The aim is to find, among 10 crystals that contain platinum, one with a volume per atom of 14.0 Å³, within a tolerance of 0.2 Å³. The calculations use PBE in VASP and are done one candidate at a time.

Each candidate's mean atomic mass is known in advance and appears in the table below.

| candidate | mean atomic mass (u) |
|---|---|
| Pt2IrMo3Si3 (P3m1) | 106 |
| In2Pt8Bi (P4/mmm) | 182 |
| Fe9PdPt2 (P4/mmm) | 83 |
| Cu2Pt (C2/m) | 107 |
| Au5Pt3 (P4mm) | 196 |
| CoNiPtSi6 (I4mm) | 53 |
| Pt2Ru3 (I4/mmm) | 139 |
| AlPt3 (Cu3Au type) | 153 |
| Y2Pt2SbAs (R3m) | 127 |
| Ni3PtSi8 (P4/mmm) | 50 |

Earlier results for crystals that contain platinum show that those with a higher mean atomic mass mostly have a larger volume per atom. This guides the choice of the next candidate.

The first candidate is Pt2IrMo3Si3, whose volume per atom comes out at 17.0 Å³.

Since the result exceeds the target, the next choice is CoNiPtSi6, whose mean atomic mass of 53 u is lower. It yields 14.1 Å³.

That matches the target of 14.0 Å³, so this crystal is the one sought.